### Which of the crystals that contain potassium has the wanted band gap

Below, 10 crystals that contain potassium are examined one at a time until one has a band gap within 0.10 eV of 0.91 eV. Each band gap is calculated with PBEsol in Elk. The atomic positions and cell shapes were taken from a prior relaxation with r2SCAN. Before the search, we already know the mean atomic mass of each candidate, as listed below.

```
candidate         structure  mean atomic mass (u)
KAgI2                 P-3m1                100.19
K3AuO                 Pm-3m                 66.05
K2Sn2Se5               C2/c                 78.94
KSnP               P6_3/mmc                 62.93
KAgCl2                P-3m1                 54.47
KBr               rock salt                 59.50
K2PdH4               I4/mmm                 26.95
KTaO3      cubic perovskite                 53.61
K2NaAsCl6             Fm-3m                 38.88
K2SeBr6               Fm-3m                 70.73
```

In earlier results for crystals that contain potassium, the band gap was mostly smaller when the mean atomic mass was higher. The next candidate is chosen with this in mind.

Starting with KTaO3, we obtain 2.12 eV. The result lies above the target, so the search moves to a higher mean atomic mass. K2SeBr6, at 70.73 u, gives 1.54 eV. The value is too high, which points to a higher mean atomic mass. The next choice, K2Sn2Se5 at 78.94 u, yields 0.89 eV. The search therefore ends with this crystal.